At which biaxial strain in the (10-10) plane does the volume per atom of Al5Rh2 (P6_3/mmc) come to 15.12 Å³, within 0.02 Å³? We answer this with PBEsol calculations in the unnamed code. The available settings are limited to 0, +0.5, +1 and +1.5 %.

The first run, at 0 %, gives 15.03 Å³. So far the result is too low, and stretching a crystal usually gives it more volume. The search therefore moves to +1 %, giving 15.22 Å³. A straight line through the last two results meets the target at about +0.47 %, so we run at the nearest available setting, +0.5 %, and get 15.13 Å³. That lies within tolerance of the target of 15.12 Å³. The search ends after three runs.